**Screening crystals of three elements for a set mean nearest-neighbour distance**

Among 11 crystals of three elements, we search for one with a mean nearest-neighbour distance of 2.87 Å, within 0.04 Å, calculating each candidate in turn with r2SCAN+rVV10 in VASP. We already know the mean atomic mass for all candidates. Here are the values.

```
candidate	structure	mean atomic mass (u)
Mg3CdSe4	P-43m	62.7
TiSn2S6	P-31m	53.1
TaMo3N4	R-3m	65.6
BaMgAl3	I-4m2	48.5
Ge3SnO6	R3	43.3
Zr2CuSb3	P-4m2	101.9
B3PN2	R32	15.2
GePb3C4	Pmm2	92.8
Ti2TaSe6	C2/m	83.4
Nb2Al3Ir	P6_3/mmc	76.5
TlBiSe2	R-3m	142.8
```

Earlier data on crystals of three elements suggest that the mean atomic mass and the mean nearest-neighbour distance rise together: a higher mean atomic mass mostly comes with a larger mean nearest-neighbour distance. The choice of candidates follows this. The search starts with Nb2Al3Ir. Its mean nearest-neighbour distance is 2.62 Å. Since the value lies below the target, we choose GePb3C4 for its higher mean atomic mass, 92.8 u. Its result is 2.06 Å. The value for GePb3C4 moves the wrong way. Other factors besides the mean atomic mass are at work, so we keep searching. Since the value lies below the target, we choose TlBiSe2 for its higher mean atomic mass, 142.8 u. Its result is 3.03 Å. Since the value lies above the target, we choose Zr2CuSb3 for its lower mean atomic mass, 101.9 u. Its result is 2.88 Å. That matches the target of 2.87 Å, and the search ends after four runs.